**Biaxial strain in the (110) plane and the minimum direct gap of C (Ia-3)**

The target was a minimum direct gap of 4.36 eV, within 0.01 eV, for C (Ia-3), to be reached by choosing the biaxial strain in the (110) plane. The calculations were done with PBE0@PBE in GPAW 26.7.0. The structures used here had first been relaxed with r2SCAN. The calculations could be set up only at the following settings: -2.4, -1.2, 0, +1.2 and +2.4 %.

The starting point was 0 %, where the value came out as 4.31 eV. Since the result was too low and a single run did not show the direction, +2.4 % was tried next. The value there was 4.36 eV. Since this lay within the tolerance, the search was complete.